### Search among crystals of space group P-4m2 for a target minimum direct gap

Among 15 crystals of space group P-4m2, one with a minimum direct gap of 1.85 eV, within 0.07 eV, was sought. Each candidate was calculated in turn with PBEsol in SIESTA. The candidates, with their volume per atom from earlier calculations, were as follows.

| candidate | volume per atom (Å³) |
|---|---|
| AlBP2 | 15.9 |
| MgGeP2 | 22.3 |
| AlInP2 | 23.1 |
| Al2AsP | 22.0 |
| CuAgBr2 | 24.7 |
| CaZnO2 | 12.6 |
| In2AsP | 27.2 |
| Ga2AsP | 21.7 |
| CuAgCl2 | 21.1 |
| LuTaO4 | 11.0 |
| GaAlP2 | 20.6 |
| ZnSnS2 | 25.7 |
| LuNbO4 | 11.1 |
| Cd4TeSeS2 | 28.0 |
| MgCd3O4 | 15.2 |

Among crystals of space group P-4m2, earlier results had shown that the minimum direct gap was mostly smaller where the volume per atom was larger. The candidates were picked with this in mind. First, LuTaO4 was calculated: 2.63 eV. Since the value exceeded the target, AlBP2, with its larger volume per atom of 15.9 Å³, was taken next, giving 0.64 eV. Drawing a straight line through the last two results gave a volume per atom of about 12.9 Å³. CaZnO2, at 12.6 Å³, was closest among those left and gave 1.83 eV. This one fell within the tolerance and was taken as the result of the search for 1.85 eV.